The task is to find the biaxial strain in the (001) plane at which the in-plane stress of VW (Cmmm) reaches 7.0 GPa, within 0.8 GPa. This is determined by calculations with PBEsol in ABINIT 10.8.3. Calculations are available only at the following settings: -2, -1, +1 and +2 %.

The first run, at -2 %, gives -8.2 GPa.

More stretching needs more tensile stress, and the value so far is too low. The next run accordingly uses +1 % and yields 3.8 GPa.

A straight line through the last two runs reaches the target at about +1.8 %. The nearest available setting is +2 %, which gives 7.5 GPa.

The result is within the tolerance, so no further runs are needed. Total: three runs.

The table below gives the complete sequence of runs.

| strain (%) | in-plane stress (GPa) |
|---|---|
| -2 | -8.2 |
| 1 | 3.8 |
| 2 | 7.5 |